I had 14 crystals of space group P6_3mc and wanted one with a minimum direct gap of 2.017 eV, give or take 0.100 eV. Using HSE06@PBE in GPAW, I calculated the minimum direct gap for one candidate after another. All structures were first relaxed with r2SCAN, and the calculations start from those. Here is the mean atomic mass of each candidate, known in advance:

| candidate | mean atomic mass (u) |
|---|---|
| CdHClO | 41.2 |
| K6ZnTe4 | 73.7 |
| Ga2InP3 | 57.9 |
| YTeCl | 84.0 |
| MgZn4O5 | 36.6 |
| ZnS | 48.7 |
| ZnPbSeS | 95.9 |
| MgCd2S3 | 57.6 |
| Cd3TeSe2 | 103.8 |
| CsTaS3 | 82.0 |
| In2BN3 | 47.1 |
| HfSiO4 | 45.1 |
| SrPbO3 | 68.6 |
| CdS | 72.2 |

Among crystals of space group P6_3mc, earlier results suggest that a higher mean atomic mass mostly goes with a smaller minimum direct gap. That gave me a way to choose. The first candidate is MgCd2S3, and its minimum direct gap comes out as 2.567 eV. The result is above the target, so I picked SrPbO3, whose mean atomic mass is higher at 68.6 u. It gives 2.895 eV. Against the rule of thumb, the result for SrPbO3 drifted away from the target. The mean atomic mass alone does not decide, and I went on. Since the value is too high, I chose YTeCl, with a mean atomic mass of 84.0 u, which is higher. The result is 3.103 eV. The result for YTeCl moved away from the target, against the rule of thumb, so the mean atomic mass is not all that counts. I carried on with the search. Since the value is too high, I chose Cd3TeSe2, with a mean atomic mass of 103.8 u, which is higher. The result is 0.823 eV. Drawing a straight line through the last two results, I expect the target near a mean atomic mass of 93.4 u. The closest candidate left is ZnPbSeS, at 95.9 u, which gives 1.950 eV. So this is the crystal the search was meant to find.